Which of these 9 crystals of space group Cm that contain arsenic comes to a bulk modulus of 53 GPa within 2 GPa? Candidates are taken one at a time, with SevenNet-0+D3(BJ) calculations in SevenNet. The volume per atom of each candidate is known from earlier calculations:

\begin{tabular}{lr}
\hline
candidate & volume per atom (Å³) \\
\hline
Al4SbAs3 & 24.09 \\
GaIn4Sb3As2 & 30.92 \\
Al2Ga2SbAs3 & 24.10 \\
AlIn2AsN2 & 17.57 \\
Al2In4AsPN4 & 17.28 \\
AlGaSbAs & 25.57 \\
Si3Ge3As2P4 & 21.03 \\
Al2InAs2P & 23.46 \\
AlGa4InAs6 & 23.72 \\
\hline
\end{tabular}

The choice is steered by earlier results for crystals of space group Cm that contain arsenic, in which volume per atom and bulk modulus mostly move in opposite directions, a larger volume per atom going with a lower bulk modulus.

The first candidate is Al4SbAs3, and its bulk modulus comes out as 67 GPa. Above target, hence a candidate with a larger volume per atom: AlGaSbAs, with 25.57 Å³, giving 57 GPa. As the result is above the target, the next candidate should have a larger volume per atom. GaIn4Sb3As2, at 30.92 Å³, comes out at 45 GPa. Stopping here. The target was 53 GPa, and the results together with the guiding rule put the volume per atom between 25.57 Å³ and 30.92 Å³. No candidate still to be tried falls within that window. The nearest we got was AlGaSbAs's value of 57 GPa.